Screening crystals of four elements for a given effective electron mass

The question is which of 14 crystals of four elements has an effective electron mass within 0.02 mₑ of 0.49 mₑ. Calculations with PBEsol in the unnamed code are made for one candidate after another.

The table below lists the band gap for each candidate. The values come from earlier calculations.

| candidate | band gap (eV) |
|---|---|
| Ba4Zr3HfO12 (Im-3m) | 3.3 |
| Al2Cu2SeS3 (C2) | 1.5 |
| CaMgBiF (P4/nmm) | 0.6 |
| BaSrTi2O6 (Fm-3m) | 1.8 |
| Cd8Te6SeS (Cm) | 0.4 |
| KMg2GaS4 (I-42m) | 2.6 |
| Cs2Cd2Br3Cl3 (Pmm2) | 1.0 |
| HfGeSn2O8 (Pm) | 1.7 |
| LiAuRe2O8 (I-4) | 1.2 |
| ZnCdSeS (Pmm2) | 0.9 |
| MgPb2Te2Se (I4/mmm) | 0.5 |
| BaSrPbF6 (P3m1) | 4.8 |
| CaZnCd2O4 (P3m1) | 0.6 |
| Mg2Zn4Te3S3 (Cm) | 0.7 |

Earlier results for crystals of four elements point to a relation between band gap and effective electron mass. A larger band gap mostly comes with a larger effective electron mass. The search is guided by this relation. BaSrPbF6 is calculated first. The result is 0.71 mₑ. Since the result lies above the target, a crystal with a smaller band gap is taken next: Ba4Zr3HfO12, at 3.3 eV, which gives 0.48 mₑ. The result meets the target of 0.49 mₑ within the tolerance. This crystal is the one sought, and the search ends after two runs.